Which of the films with (100) faces has the wanted work function

Here the question is which of 14 films with (100) faces gives a work function of 4.1 eV. A deviation of 0.1 eV is allowed. The work function is calculated candidate by candidate, using PBEsol in GPAW 26.7.0. We start from known values. Earlier calculations give the mean nearest-neighbour distance of all candidates, listed here.

| candidate | crystal structure | film | mean nearest-neighbour distance (Å) |
|---|---|---|---|
| TiTa(100) | Cmmm | 8.1 Å | 2.7312 |
| BaLi2Ga2(100) | I4/mmm | 9.9 Å | 2.7367 |
| ZrCo2Si2(100) | I4/mmm | 3.7 Å | 2.3094 |
| TiVO4(100) | I-4m2 | 5.6 Å | 1.8368 |
| Si2Ge2SnC(100) | I-4m2 | 7.3 Å | 2.2388 |
| NaAlGe(100) | P4/nmm | 8.3 Å | 2.7298 |
| Li2Au5(100) | C2/m | 9.4 Å | 2.7205 |
| MnCu2Sn(100) | Ama2 | 4.3 Å | 2.5756 |
| Al3Sn(100) | I4/mmm | 8.5 Å | 2.8935 |
| TaGa3(100) | I4/mmm | 7.6 Å | 2.6686 |
| LaRu2Si2(100) | I4/mmm | 6.3 Å | 2.5232 |
| Hf2Al3(100) | Fdd2 | 4.7 Å | 2.8033 |
| Al5Ga(100) | C2/m | 18.1 Å | 2.7985 |
| InB2P3(100) | Imm2 | 5.1 Å | 2.0436 |

The choice is guided by earlier results. In films with (100) faces, the mean nearest-neighbour distance and the work function mostly move in opposite directions. A larger mean nearest-neighbour distance points to a smaller work function.

Start with NaAlGe(100). The calculation gives 3.3 eV. The value falls short. So the search moves to a smaller mean nearest-neighbour distance. Next is ZrCo2Si2(100), with 2.3094 Å. It yields 4.7 eV. A straight line through the last two results puts the target at a mean nearest-neighbour distance of about 2.4896 Å. Among the crystals left, LaRu2Si2(100) comes nearest, at 2.5232 Å. It gives 4.1 eV. That is close enough to 4.1 eV. So this crystal is the answer. It took three runs.